# Pressure and the maximum zone-centre phonon frequency without LO shift of Al2Cu (I4/mmm)

For Al2Cu (I4/mmm), which pressure gives a maximum zone-centre phonon frequency without LO shift of 359.0 cm⁻¹, within 4.0 cm⁻¹? Each run is a SevenNet-l3i5 calculation in SevenNet 0.13.0. The calculations can be done at 0, 3, 6 and 9 GPa and at no other setting.

First run: 0 GPa, giving 290.4 cm⁻¹. A value that is too low at an end setting leaves one direction open. The search takes that direction. 6 GPa gives 336.8 cm⁻¹. From the last two runs, a straight line puts the target at about 8.9 GPa. At 9 GPa the value is 361.6 cm⁻¹. This lies within the tolerance. The search ends.